Problem: find the volume per atom for which the pressure of CuCl (zinc blende) is -2.0 GPa, within 0.3 GPa. Method: calculations with r2SCAN, carried out in VASP. Calculations can only be carried out at the following settings: 18.501, 18.605, 19.903 and 20.555 Å³.

At 20.555 Å³, the first calculation gives -3.2 GPa. The value so far is too low. Since a smaller volume means a higher pressure, the next setting to try is 18.605 Å³, which gives 2.1 GPa. A linear estimate based on the last two runs gives about 20.11 Å³. Running at the nearest setting, 19.903 Å³, yields -1.8 GPa. That result is close enough to -2.0 GPa, and the search stops after three runs.